**Which of the crystals of space group P3_121 had the wanted transverse speed of sound**

We looked among 9 crystals of space group P3_121 for one whose transverse speed of sound came to 2.5 km/s, within 0.1 km/s, calculating one candidate after another with MACE-MPA-0 in MACE 0.3.16.

The table below shows the mean nearest-neighbour distance for every candidate, taken from earlier calculations.

| candidate | mean nearest-neighbour distance (Å) |
|---|---|
| SiO2 | 1.63 |
| GeO2 | 1.76 |
| GaSbO4 | 1.86 |
| HgO | 2.07 |
| CdTe | 2.90 |
| CaLi2SiO4 | 1.82 |
| GaBiO4 | 1.90 |
| NiPO4 | 1.60 |
| InNO4 | 1.52 |

Previous calculations on crystals of space group P3_121 had shown a tendency for the transverse speed of sound to be lower when the mean nearest-neighbour distance was larger. That tendency guided which candidate came next.

First came GaSbO4, and its transverse speed of sound turned out to be 1.7 km/s. The value was too low, pointing to a smaller mean nearest-neighbour distance. The next candidate, NiPO4 with 1.60 Å, gave 2.4 km/s. The match was close enough to 2.5 km/s, and the search among the crystals ended with this one.